For MgZn3Cd2O6 (Cm), which pressure brings the volume per atom to 12.297 Å³, give or take 0.060 Å³? We find out by running PBEsol in VASP. Keep in mind that the runs are limited to 0, 5, 10 and 15 GPa.

The first run, at 15 GPa, gives 11.948 Å³. So far the result is too low. We know that pressure lowers the volume per atom. That points us to 10 GPa, and this run gives 12.310 Å³. This is within the tolerance, and no further runs are needed. An interpolation between the runs puts the exact 12.297 Å³ at about 10.18 GPa.